For Sc3InN4 (C2/m), we want the biaxial strain in the (100) plane at which its density equals 5.437 g/cm³ within 0.010 g/cm³. Runs with SevenNet-l3i5+D3(BJ) in SevenNet 0.13.0 settle this. The settings available for the runs were -0.8, 0, +0.8 and +1.6 %, and no others.

The first run, at +0.8 %, gives 5.403 g/cm³. The value so far is too low. Since stretching a crystal usually lowers its density, the next setting should lie on the side that corrects this, so we try 0 %, which gives 5.461 g/cm³. The settings 0 % and +0.8 % are neighbours, and the target of 5.437 g/cm³ lies between their results, yet neither result falls within the tolerance. The closer of the two is 0 %, with 5.461 g/cm³. A straight line between the two results reaches 5.437 g/cm³ at about +0.33 %.